Calculations with PBE in VASP 6.6.1 are used to search 11 crystals that contain aluminium for a mean nearest-neighbour distance of 2.463 Å, within 0.030 Å. One candidate is calculated at a time. For all candidates, the mean atomic mass is available in advance, as given in the following table.

```
candidate	mean atomic mass (u)
ZrHfAl4C5 (R3m)	40
Al8In2Sb4AsP5 (Cm)	58
Al7Pt (R-3m)	48
AlGa4InN6 (Cm)	42
Sc2AlRu (P4/mmm)	54
Al4SbAs2P (Pm)	51
ScAlN2 (P-3m1)	25
Al5Co2 (P6_3/mmc)	36
Al5In2BN8 (P3m1)	30
AlGaPN (P222_1)	35
AlGaIn2Sb3As (Pmm2)	96
```

Among crystals that contain aluminium, a higher mean atomic mass has in earlier results mostly gone with a larger mean nearest-neighbour distance. The choice of candidates is guided accordingly. For AlGa4InN6, the first candidate, the calculated mean nearest-neighbour distance is 1.954 Å. Since the result falls short of the target, the next candidate should have a higher mean atomic mass. This is Al8In2Sb4AsP5 (58 u), which gives 2.477 Å. This crystal meets the target of 2.463 Å within the tolerance and is the one sought.